The aim is to find the biaxial strain in the (100) plane at which the minimum direct gap of SiGe3O8 (P2) reaches 4.496 eV, within 0.040 eV. Calculations with HSE06@PBE in GPAW 26.7.0 are used to answer this. Before these calculations, all structures were relaxed with PBEsol. Runs can be performed at -2.25, -1.5, -0.75 and 0 %, and at no settings in between.

We start at 0 %, where the calculation yields 4.375 eV.

The opening run sat at one end of the available settings, and the value it produced was too low. The remaining candidates all lie on one side, so -0.75 % comes next. Its result is 4.588 eV. Both neighbouring settings, -0.75 % and 0 %, miss the tolerance, although the target of 4.496 eV lies between their results. The search therefore reports -0.75 % as the closest, with 4.588 eV. Interpolating linearly between the two results gives an estimate of about -0.43 %.